Using VASP 6.6.1 with PBE, we search for the biaxial strain in the (001) plane at which the strain normal to the plane of NiPtSiGe (Pm) equals 1.32 %, allowing 0.30 %. Runs can be performed at -2.4, -1.2, +1.2 and +2.4 %, but not at any intermediate setting.

We start at +1.2 %, which gives -1.30 %.

Because a crystal that is stretched in a plane usually gets thinner across it, a value that is too low points toward -1.2 %. That run gives 1.33 %. With 1.33 % at -1.2 %, the target of 1.32 % is reached. In all, two runs were needed.